In this exercise we search among 11 crystals that contain lithium for one whose volume per atom is 8.7 Å³ within 0.6 Å³. Each candidate is calculated in turn with SevenNet-l3i5 in SevenNet 0.13.0. For each candidate we already know the mean atomic mass, as shown in the following table.

```
candidate   structure  mean atomic mass (u)
Na2LiCuSe2      P-6m2                    46
LiAlFe4Se8      F-43m                    64
LiSbSeO           R3m                    56
Li2TaNbO6      P4/mmm                    38
LiGaAg2       Heusler                    73
Li4CuF5        I4/mmm                    19
LiCuO2           C2/m                    26
LiC6           P6/mmm                    11
LiTi2BiO6      P4/mmm                    41
NaLiY2Se4          Cm                    65
KNaLi2Te2        Pmma                    55
```

Among crystals that contain lithium, earlier results show that a higher mean atomic mass mostly goes with a larger volume per atom. This trend helps us decide which candidate to try next.

Beginning with LiGaAg2, we find 16.3 Å³. Since the result is too high, we choose KNaLi2Te2, whose mean atomic mass of 55 u is lower. The calculation gives 28.0 Å³. This time the rule of thumb fails: KNaLi2Te2 lies further from the target than before, so the mean atomic mass cannot be all that counts. The search continues. Since the result is too high, we choose LiC6, whose mean atomic mass of 11 u is lower. The calculation gives 8.6 Å³. This crystal is therefore the one we were looking for.